To locate the pressure giving a lattice parameter b of 4.49 Å (within 0.01 Å) for NbMo (Cmmm), a series of PBE calculations was run in VASP. The grid of settings comprised 0, 4, 8 and 16 GPa only.

Starting at 0 GPa, we obtained 4.60 Å.

The run so far had given a value that was too high. The next setting, 4 GPa, was taken on the side indicated because pressure usually shortens the lattice parameters. It yielded 4.56 Å.

According to a linear estimate based on the last two runs, the target lay at about 11.0 GPa. The next run was therefore made at 8 GPa, giving 4.54 Å.

A straight line through the last two runs reached the target at about 18.0 GPa. The nearest available setting was 16 GPa, which gave 4.49 Å.

With this result inside the tolerance, the search ended.